We go through 11 crystals of the WC type one at a time, computing the maximum zone-centre phonon frequency without LO shift with LDA in the unnamed code, until one lands within 20.00 cm⁻¹ of 546.32 cm⁻¹.

Earlier calculations supply the volume per atom of the candidates. They appear in the following table.

| candidate | volume per atom (Å³) |
|---|---|
| MoC | 10.00 |
| TaC | 11.10 |
| WC | 10.13 |
| WN | 9.89 |
| NbCu | 14.41 |
| MgZn | 17.01 |
| NbN | 10.48 |
| TiCu | 13.18 |
| TaCu | 14.53 |
| MoP | 13.92 |
| MoSb | 18.91 |

For crystals of the WC type, earlier results link a larger volume per atom to a lower maximum zone-centre phonon frequency without LO shift in most cases. That guides which candidate comes next.

Starting candidate MoSb. Result: 261.29 cm⁻¹. The result lies below the target. Next is MoP, whose volume per atom is smaller (13.92 Å³), and it yields 416.70 cm⁻¹. That is too low, so we move to a crystal with a smaller volume per atom: TaC, at 11.10 Å³. It gives 534.64 cm⁻¹. That settles it. This crystal is the one sought, found after three runs.